The question addressed here is at which biaxial strain in the (0001) plane the mean nearest-neighbour distance of NbN (NiAs type) reaches 2.197 Å, within 0.001 Å, and calculations with VASP at the PBEsol level are used to answer it. Only the settings -1, -0.5, 0, +0.5 and +1 % are accessible to the calculations, which restricts the comparison to these points.

The search begins at 0 %, where the result is 2.193 Å. The result so far was too low, and since stretching a crystal usually moves its atoms apart, the next run used +1 %, which gave 2.202 Å. On a linear estimate the target lies at about +0.44 %, and at +0.5 %, the nearest setting available, one obtains 2.197 Å. This lies within the tolerance, and the search ended there.